### Target formation energy: a search across crystals of four elements

I looked for a crystal among 8 crystals of four elements with a formation energy of −2.97 eV/atom, within 0.10 eV/atom, calculating the formation energy for one candidate at a time with PBEsol in the unnamed plane-wave code.

The volume per atom of each candidate is known from earlier calculations and is listed below.

| candidate | volume per atom (Å³) |
|---|---|
| Zn2GaAgS4 (I-42m) | 20.06 |
| Zn6As3BrCl2 (P31m) | 23.91 |
| MgHf2ZnO6 (R3) | 11.44 |
| LiNbVO4 (P4_322) | 10.92 |
| Ba2TaAlO6 (Fm-3m) | 12.51 |
| La2MgMnO6 (R-3) | 11.45 |
| Ba2TaInO6 (Fm-3m) | 14.14 |
| TaWMoAs3 (R3) | 16.23 |

I picked the next candidate using a trend seen in earlier results for crystals of four elements, where those with a larger volume per atom mostly also have a higher formation energy. Starting with Zn2GaAgS4, I obtain −0.67 eV/atom. Since the result exceeds the target, the next candidate has a smaller volume per atom. I took MgHf2ZnO6 (11.44 Å³) and obtained −2.90 eV/atom. This crystal is therefore the one I was looking for.